We have 8 films with (110) faces and want one with an electron affinity of 4.6 eV, within 0.1 eV. The electron affinity is calculated for one candidate at a time, with PBE using GPAW with local orbitals. Each candidate's band gap has been calculated before, and the values are summarised below.

| candidate | crystal structure | film | band gap (eV) |
|---|---|---|---|
| BaSrCl4(110) | – | 10 Å, Sr at the surface | 4.5 |
| NaCl(110) | rock salt | 6.0 Å | 3.9 |
| SiO2(110) | I-4 | 6.3 Å | 3.9 |
| SiGeO4(110) | I4_1md | 8.7 Å | 2.6 |
| BaPbCl4(110) | – | 10 Å, Pb at the surface | 3.5 |
| MgSnPb4S6(110) | P2/m | 7.2 Å | 1.4 |
| MgTe(110) | zinc blende | 4.6 Å | 3.1 |
| BaCl2(110) | – | 10 Å, Ba at the surface | 4.8 |

The choice is guided by earlier results for films with (110) faces. In these, a larger band gap mostly comes with a smaller electron affinity. The search starts with BaCl2(110), which gives 1.4 eV. That is too low, so the next candidate should have a smaller band gap: SiGeO4(110), at 2.6 eV. It gives 5.5 eV. Joining the last two results with a straight line points to a band gap near 3.1 eV. The closest remaining candidate is MgTe(110), at 3.1 eV, which yields 3.0 eV. After three runs, it is worth taking stock. The rule behind the search, together with the values computed so far, places the wanted band gap between 2.6 eV and 3.1 eV. None of the candidates left to try has a value in that interval, so the search stops at this point. Of the crystals computed, SiGeO4(110) came closest, at 5.5 eV.